At what strain along [100] under uniaxial stress does the uniaxial stress of TlPd5As (P4/mmm) reach 2.365 GPa, within 0.200 GPa? We answer this with PBEsol calculations in VASP. The calculations can be done at -2, -1, +1 and +2 %. No other settings are available.

Our first setting is -2 %. It gives -2.042 GPa. With the value too low, we look to what we know: more stretching needs more tensile stress. This points to -1 %, which gives -1.065 GPa. A straight line through the last two runs reaches the target at about +2.5 %. The nearest available setting is +2 %. It gives 2.242 GPa. This is close enough to the target of 2.365 GPa, and we stop after three runs.